Take 10 crystals that contain sulfur. We look for a minimum direct gap of 4.598 eV, with a tolerance of 0.100 eV. We calculate one crystal after another with GLLB-SC in GPAW 26.7.0. Before these calculations, the crystal structures had been relaxed. The method for that was PBEsol.

For each candidate, the mean atomic mass is already known. Here it is:

<table>
<tr><th>candidate</th><th>mean atomic mass (u)</th></tr>
<tr><td>Zn3CdSe3S (R3m)</td><td>72.19</td></tr>
<tr><td>ZnGa2S4 (P-42m)</td><td>47.58</td></tr>
<tr><td>BeS (zinc blende)</td><td>20.54</td></tr>
<tr><td>SiS2 (P6_222)</td><td>30.74</td></tr>
<tr><td>Zn3CdSeS3 (Pm)</td><td>60.46</td></tr>
<tr><td>NaBS2 (P2_1/c)</td><td>24.48</td></tr>
<tr><td>Zn2Cd2Te2SeS (P3m1)</td><td>90.23</td></tr>
<tr><td>AlCuS2 (I-42d)</td><td>38.66</td></tr>
<tr><td>Rb2S3 (Cmc2_1)</td><td>53.42</td></tr>
<tr><td>MgZn2SeS2 (P3m1)</td><td>49.69</td></tr>
</table>

We can lean on earlier results for crystals that contain sulfur. In those, the minimum direct gap is mostly smaller where the mean atomic mass is higher. So we pick candidates with that in mind.

The first candidate is ZnGa2S4. Its minimum direct gap comes out at 3.625 eV. The value is below the target. Next comes a crystal with a lower mean atomic mass: SiS2, at 30.74 u. Its result is 3.780 eV. That is too low. So we want a crystal whose mean atomic mass is lower. We take BeS, with a mean atomic mass of 20.54 u. It gives 7.483 eV. A linear estimate from the last two points says the mean atomic mass should be about 28.49 u. The closest remaining candidate is NaBS2, with 24.48 u. Its result is 3.787 eV. Let me write down the range: 20.54 u to 24.48 u. That is where the mean atomic mass of the crystal we want should fall, given the rule and the results so far. Next to it go the untried candidates. None of them fits inside the range. The search closes after four runs, with NaBS2 nearest at 3.787 eV.